For HfN (rock salt), the goal is a Fermi velocity of 11.433 ×10⁵ m/s, with a tolerance of 0.020 ×10⁵ m/s. The setting to vary is the pressure, and each run is an LDA calculation in GPAW 26.7.0. The available runs cover 0, 3, 6 and 12 GPa and nothing in between.

A first run at 0 GPa returns 11.243 ×10⁵ m/s. With the first run at an extreme setting already falling short, the search can move in one direction only. It continues with 3 GPa and obtains 11.340 ×10⁵ m/s. Treating the change between the last two runs as linear, we expect the target near 5.9 GPa. The run at 6 GPa, the nearest available, gives 11.433 ×10⁵ m/s. This lies close enough to the target to end the search.